Screening crystals of space group Amm2 for a target formation energy

Task: among 11 crystals of space group Amm2, find one with a formation energy of −0.4412 eV/atom, within 0.0800 eV/atom. Method: r2SCAN. Program: VASP. One candidate per run. For each candidate, earlier calculations provide the mean nearest-neighbour distance. These values are listed below.

| candidate | mean nearest-neighbour distance (Å) |
|---|---|
| BaTi2SnO6 | 1.9897 |
| ZnCdSn4O10 | 2.0302 |
| CdAu2GeSe4 | 2.4955 |
| ZnGeO3 | 1.8011 |
| ZnCd3Te3Se | 2.6600 |
| V2Pd4Si3 | 2.4425 |
| K2NbSbO6 | 2.1191 |
| NaLiNb2Se6 | 2.4708 |
| Ga8As5P3 | 2.3967 |
| Sc2Al3GaN6 | 2.0191 |
| Ta3VS10 | 2.2333 |

For crystals of space group Amm2, earlier results link mean nearest-neighbour distance and formation energy. A larger mean nearest-neighbour distance mostly comes with a higher formation energy. The choice below follows this. CdAu2GeSe4 is calculated first. The formation energy is −0.1593 eV/atom. Too high. So the next candidate has a smaller mean nearest-neighbour distance. This is Ga8As5P3, at 2.3967 Å. Result: −0.4755 eV/atom. This crystal is the one sought. The search ends.